Biaxial strain in the (001) plane needed for a target volume per atom of MnO2 (rutile)

Task: set the biaxial strain in the (001) plane so that the volume per atom of MnO2 (rutile) is 8.73 Å³, within 0.03 Å³. Method: PBEsol. Program: the unnamed code. The choice of setting is limited to -2.4, -1.2, 0, +1.2 and +2.4 %.

Start at 0 %. The run gives 9.01 Å³.

Result so far: too high. From physics, stretching a crystal usually gives it more volume. The search therefore continues with -2.4 %, which gives 8.74 Å³.

This is within the tolerance. The search ends.